## Solution: choosing the biaxial strain in the (10-10) plane that gives ScGa2InO6 (P-3m1) its wanted band gap

Sought is the biaxial strain in the (10-10) plane that brings the band gap of ScGa2InO6 (P-3m1) to 2.193 eV, to within 0.007 eV, as calculated with PBEsol in ABINIT. Runs can be done only at -3, -2, -1 and 0 %.

Starting at 0 %, the result is 2.134 eV. Result of the first run: too low, at an extreme setting. That leaves the settings on one side only. Next: −2 %, which gives 2.236 eV. By a linear estimate from the last two runs, the target lies near −1.2 %. The closest setting available, −1 %, gives 2.188 eV. Here the result meets the target of 2.193 eV within the tolerance, and the search is finished.